At which share of Ag replaced by Na does the density of AgCl (rock salt) come to 5.0 g/cm³, within 0.2 g/cm³? We answer this with calculations using PBEsol in VASP 6.6.1. Only the settings 0, 25, 50 and 100 % were available for the calculations.

We start at 100 %, which gives 2.2 g/cm³.
Our first run used the outermost setting there is, and the value it gave is too low. That leaves just one side to explore, so we move on to 25 %, which yields 5.0 g/cm³.
With this result inside the tolerance, we can stop the search.